Pressure as a route to a target band gap in AlGa2N3 (P3m1)

For AlGa2N3 (P3m1), the aim is a band gap of 2.48 eV, within 0.02 eV, and the pressure needed for it is sought through calculations with PBEsol in VASP. Runs could be performed at 0, 4, 8, 12 and 16 GPa and at no other settings.

The search begins at 0 GPa, which gives 2.34 eV.

With the first run placed at the extreme end of the range and its result too low, the search could only move in one direction. 4 GPa was therefore tried next, giving 2.47 eV.

The result falls within the tolerance, which concluded the search.